The question addressed is at which biaxial strain in the (010) plane the volume per atom of ScNbPb2O6 (Pmm2) reaches 13.854 Å³, within 0.040 Å³. This is answered by SevenNet-l3i5 calculations in SevenNet. Calculations can be carried out only at the following settings: -4.5, -3, -1.5 and 0 %.

A first run was made at 0 %, giving 14.400 Å³. The value obtained so far is too high. Since stretching a crystal usually gives it more volume, the next run is made with -1.5 %, which gives 14.123 Å³. A straight line through the last two runs reaches the target at about -3.0 %. The nearest available setting, -3 %, was run next and gave 13.848 Å³. The result lies within the tolerance of the target, and no further runs are made. In total, three runs were required.